For GaInAu2O4 (C2/m), the question is at which strain along [001] under uniaxial stress the band gap reaches 0.328 eV, within 0.004 eV. Calculations with LAK in VASP 6.6.1 answer it one run at a time. The atomic positions and cell shapes come from an earlier relaxation with r2SCAN, a different method from the one used for the values themselves. It helps to keep in mind that the calculations cover just -3, -2, -1 and 0 %, and nothing beyond these settings.

Starting at 0 %, the calculation returns 0.415 eV. The first run already used a setting at one end of the available range, and its result came out too high. That leaves only settings on one side to try, so the next run uses −1 %. It gives 0.412 eV. Continuing in the same direction, to −3 %, gives 0.325 eV, since the previous step had not gone far enough. That result lies within the tolerance, and the search ends here, after three runs. The runs also allow an interpolated estimate: exactly 0.328 eV at about −2.93 %.